**Finding the strain along [100] under uniaxial stress that gives TaWMo (Fmm2) its wanted density**

This search asks at which strain along [100] under uniaxial stress TaWMo (Fmm2) reaches a density of 15.469 g/cm³, within 0.020 g/cm³. LAMMPS with EAM supplies the values. Only the settings -3, -1.5, 0, +1.5 and +3 % are available for a run, and the search stays within them.

The search begins at +3 %, which gives 15.391 g/cm³.

At this point the value is too low. The next run uses +1.5 %, because stretching a crystal usually lowers its density, and it gives 15.471 g/cm³.

This meets the target of 15.469 g/cm³ within the tolerance, after two runs in total.

The runs suggest, by interpolation, that exactly 15.469 g/cm³ lies at about +1.54 %.